**Tuning the minimum direct gap of Si3SnO8 (C2) by pressure**

At what pressure would the minimum direct gap of Si3SnO8 (C2) reach 3.21 eV, within 0.01 eV? Calculations with LDA in GPAW were used to find out. The atomic positions and cells came from an earlier relaxation with PBEsol. Only a fixed set of settings was available for the simulations: 0, 3, 6 and 9 GPa.

Starting at 9 GPa, the calculation returned 3.18 eV.

Since the first run, at one end of the settings, had landed too low, the remaining candidates all lay on one side of it. The calculation at 6 GPa followed and returned 3.21 eV.

The value was within the tolerance of the target, which ended the search after two runs.